Problem: find a crystal among 8 crystals that contain magnesium with a mean nearest-neighbour distance of 2.8306 Å, within 0.0300 Å. Method: calculate the mean nearest-neighbour distance with HSE12 in the unnamed plane-wave code, candidate by candidate. For all candidates, the mean atomic mass is known in advance:

| candidate | structure | mean atomic mass (u) |
|---|---|---|
| Mg2TaO3 | P-3m1 | 46.3 |
| Mg6Te5Se | C2/m | 71.9 |
| Mg6TeSe5 | C2/m | 55.7 |
| Mg3Te2Se | Immm | 67.8 |
| MgTe | rock salt | 76.0 |
| Mg2VO3 | C2/m | 24.6 |
| MgSe | rock salt | 51.6 |
| Mg2NbO3 | P-3m1 | 31.6 |

The choice is guided by earlier results for crystals that contain magnesium, in which a higher mean atomic mass mostly comes with a larger mean nearest-neighbour distance.

1. We begin with MgTe. Its mean nearest-neighbour distance comes out as 2.9628 Å.
2. The result is above the target. We therefore turn to a crystal with a lower mean atomic mass, namely Mg3Te2Se (67.8 u), and obtain 2.8256 Å.

The search is therefore complete after two runs, and this crystal is the answer.